# Selecting from crystals of three elements by maximum zone-centre phonon frequency without LO shift

Target: a maximum zone-centre phonon frequency without LO shift of 644.23 cm⁻¹, tolerance 30.00 cm⁻¹, among 13 crystals of three elements. The calculations use SevenNet-l3i5 in SevenNet and treat one candidate at a time.

Earlier calculations supply the mean nearest-neighbour distances listed here for all candidates.

```
candidate         mean nearest-neighbour distance (Å)
WMoO6 (P2_1)                                     1.83
Pd2BC2 (I4/mmm)                                  1.70
AlCuO2 (R3m)                                     1.84
Al4CuPt (P4/mmm)                                 2.57
YTaO4 (P-4m2)                                    2.13
Sc2ZnO4 (spinel)                                 2.07
NbSiC2 (R3m)                                     1.97
Sn4TeS7 (R3m)                                    2.63
Si4SnC5 (R3m)                                    1.91
TiWGe (I4mm)                                     2.67
TaAlN2 (P-3m1)                                   2.10
Ta2CrN3 (Immm)                                   2.11
In2Ni3Bi2 (C2/m)                                 2.68
```

In crystals of three elements, a larger mean nearest-neighbour distance usually comes with a lower maximum zone-centre phonon frequency without LO shift, according to earlier results. The search relies on this.

The first calculation treats TaAlN2 and yields 752.40 cm⁻¹. Since the value is too high, we choose YTaO4, whose mean nearest-neighbour distance is larger at 2.13 Å. Its result is 652.68 cm⁻¹. The value falls within the tolerance, which makes this the crystal the search looks for.